Runs with PET-OMAD-S in UPET are used to locate the share of P replaced by N at which the Young's modulus of TaNbP2 (C2) equals 447.66 GPa, within 10.00 GPa. The calculations can be done at 33.3, 66.7, 83.3 and 100 % and at no other settings.

Starting at 33.3 %, the result is 285.50 GPa. The starting setting was the end of the available range, and its value was too low. The search can move in one direction only. Next: 66.7 %, giving 334.46 GPa. The step was in the right direction but fell short. At 83.3 % the result is 427.60 GPa. Still short of the target. Next run further on, at 100 %: 476.23 GPa. Search ended without a match. The results for 83.3 % and 100 %, which are neighbouring settings, lie on either side of 447.66 GPa, both outside tolerance. 83.3 % is closest at 427.60 GPa. Interpolated setting for the target: about 90 %.